The aim is to identify, among 11 crystals that contain gallium, one with a volume per atom of 11.51 Å³ (within 0.70 Å³), calculating candidates one after another with MACE-MPA-0 in MACE.

The table that follows gives the mean atomic mass of each candidate, known in advance.

<table>
<tr><th>candidate</th><th>mean atomic mass (u)</th></tr>
<tr><td>Al7Ga (Cmmm)</td><td>32</td></tr>
<tr><td>Ga3CuP2Se2 (P-4m2)</td><td>62</td></tr>
<tr><td>Ga3InAs4 (P3m1)</td><td>78</td></tr>
<tr><td>Ga2CoO4 (spinel)</td><td>37</td></tr>
<tr><td>ZnAlGa3CdO8 (Cm)</td><td>39</td></tr>
<tr><td>Al4GaSb2As3 (R3m)</td><td>65</td></tr>
<tr><td>GaIn2Sb2P (I-4m2)</td><td>96</td></tr>
<tr><td>AlGaIn2P4 (Cm)</td><td>56</td></tr>
<tr><td>Ga2InSb2P (I-4m2)</td><td>88</td></tr>
<tr><td>Ga4Ni3Pt (R3)</td><td>81</td></tr>
<tr><td>Nb2AlGa5 (Cmmm)</td><td>70</td></tr>
</table>

The choice of candidates was guided by earlier results for crystals that contain gallium, in which those with a higher mean atomic mass mostly show a larger volume per atom.

First in line is Ga2InSb2P, yielding 28.25 Å³. As the value is above the target, Ga2CoO4 is chosen next for its lower mean atomic mass of 37 u, and it gives 10.87 Å³. The search thus ends with this crystal, which meets the target within the tolerance.